The target is a minimum optical phonon frequency of 166.4 cm⁻¹, with a tolerance of 5.0 cm⁻¹, among 11 crystals that contain silicon. Each candidate is calculated separately with LDA in CP2K.

Here is the volume per atom of each candidate, taken from earlier calculations:

```
candidate     structure  volume per atom (Å³)
TiNiSi     half-Heusler                  13.6
Si7Ge              Pmm2                  19.8
Si3Pb               R3m                  23.3
Si2Ge             P-3m1                  20.3
Si5Pb              P3m1                  21.9
Si3C                R3m                  14.1
YSi2             P6/mmm                  18.1
Si2GeC             Pmm2                  15.0
SiSe2            P3_121                  24.0
Si2Ge              C2/m                  20.2
SiGe4Sn5             Cm                  26.8
```

In earlier results for crystals that contain silicon, the volume per atom and the minimum optical phonon frequency mostly move in opposite directions. A larger volume per atom therefore points to a lower minimum optical phonon frequency, and that guides the choice. First up is Si7Ge. Its minimum optical phonon frequency comes out at 109.5 cm⁻¹. The result is below the target, so I moved to a crystal with a smaller volume per atom, namely Si2GeC at 15.0 Å³. It gives 163.8 cm⁻¹. That result is within the tolerance of the target, so this is the crystal the search was after.